# Locating the biaxial strain in the (0001) plane that yields a desired volume per atom for Al2O3 (R-3c)

We determine the biaxial strain in the (0001) plane at which Al2O3 (R-3c) attains a volume per atom of 8.245 Å³ to within 0.020 Å³, using rigid-ion Morse in LAMMPS. The accessible settings are restricted to -1.6, -0.8, 0, +0.8 and +1.6 %.

At 0 %, the initial calculation yields 8.337 Å³.

The value obtained so far is too high. It is known that stretching a crystal usually gives it more volume, so the search moves to -0.8 % and obtains 8.244 Å³. This lies within the tolerance, and the search ends after two runs.